Calculations with vdW-DF-cx in SIESTA 5.4.2, done one candidate at a time, are used to find which of 11 crystals that contain iron has a density of states near the Fermi level of 0.898 states/eV per atom within 0.010 states/eV per atom. All structures were first relaxed with PBE. The mean atomic mass of each candidate is already known:

| candidate | structure | mean atomic mass (u) |
|---|---|---|
| La2FeCoO6 | P4/mmm | 48.86 |
| Fe3Ni2 | Immm | 56.98 |
| Fe3Co2Ni | P-3m1 | 57.35 |
| FeCu | I4_1/amd | 59.70 |
| FeCuRe2 | Pmm2 | 122.95 |
| TiFe3O6 | R3 | 31.14 |
| MnFe4Ni3Pt2 | Pm | 84.46 |
| FeNi | WC type | 57.27 |
| FeCoB2 | Amm2 | 34.10 |
| CrFe3O6 | R3 | 31.55 |
| FeNi3 | Cu3Au type | 57.98 |

Earlier results for crystals that contain iron show that those with a higher mean atomic mass mostly have a higher density of states near the Fermi level. This guides the choice among the candidates.

The search opens with FeNi, whose density of states near the Fermi level comes out as 0.880 states/eV per atom. With the result too low, FeCu is chosen for its higher mean atomic mass of 59.70 u. It returns 0.896 states/eV per atom. This crystal matches the target of 0.898 states/eV per atom and is the one that was looked for. The search ends after two runs.